The share of Ga replaced by In at which Ga3AlN4 (Pmc2_1) reaches a target volume per atom

We want to find the share of Ga replaced by In at which the volume per atom of Ga3AlN4 (Pmc2_1) reaches 11.43 Å³, within 0.10 Å³. We answer this with calculations using PBE in Quantum ESPRESSO 7.5. Only the following settings are possible for the runs: 0, 50, 83.3 and 100 %.

The first result, at 83.3 %, is 13.93 Å³.

That is too high. To find out which way to go, we make a second run at 0 %. The result is 11.48 Å³. So the target of 11.43 Å³ is met within the tolerance. It took two runs.